Among 11 crystals that contain cobalt, we look for one with a mean nearest-neighbour distance within 0.02 Å of 2.59 Å. Calculations with PET-OMat-S in UPET are run for one candidate at a time.

Below, each candidate is listed with its mean atomic mass, which is known beforehand.

| candidate | mean atomic mass (u) |
|---|---|
| Co3PtSi4 (P4mm) | 60.53 |
| Nb2AlCoS2 (Pm) | 55.97 |
| Fe7CoNi5Pt (P4mm) | 67.03 |
| CrCoSb4 (Fdd2) | 99.66 |
| Lu2TiCoO6 (Fm-3m) | 55.27 |
| Nb3Co3Si2GeSn (Pm) | 70.30 |
| Mg5Co9As7 (P-6) | 56.02 |
| Mn3Ga2Co3N2 (Pmmm) | 50.91 |
| CoCu3 (C2/m) | 62.39 |
| Co2Pd (P6_3/mmc) | 74.76 |
| YCoO3 (Pnma) | 39.17 |

Earlier results for crystals that contain cobalt show that those with a higher mean atomic mass mostly have a larger mean nearest-neighbour distance. This guides the choice.

1. For the first candidate, Lu2TiCoO6, the calculation gives 2.06 Å.
2. To bring the value up, we pick a crystal whose mean atomic mass is higher: CrCoSb4, at 99.66 u. The result is 2.60 Å.

No further crystals need to be checked, since this one is within the tolerance of the target.